# Finding the biaxial strain in the (010) plane that gives HfTiV2O8 (Cmm2) the wanted strain normal to the plane

To find the biaxial strain in the (010) plane that gives HfTiV2O8 (Cmm2) a strain normal to the plane of -0.24 % (within 0.05 %), I ran VASP 6.6.1 with PBEsol at several settings. The calculations can only be done at -2, -1, +1 and +2 %, so those are the values to pick from.

I began with a run at -2 %. It came out at 0.63 %.

We are too high at this point. It is known that a crystal that is stretched in a plane usually gets thinner across it. That points to +1 %, which gives -0.25 %.

This lies within the tolerance of the target. The search took two runs.